Calculations with PET-OMAD-S (UPET) were used to establish which strain along [111] under uniaxial stress brings the lattice thermal conductivity at 300 K of AlP (zinc blende) to 82.7 W/(m K), with a tolerance of 0.2 W/(m K). Only the settings -1, 0, +1 and +2 % were accessible in the calculations.

Starting at 0 %, the calculation yields 85.7 W/(m K). To see which way to move from a value that is too high, the setting is changed to +2 %, where the result is 82.7 W/(m K). With this value inside the tolerance, the search is complete.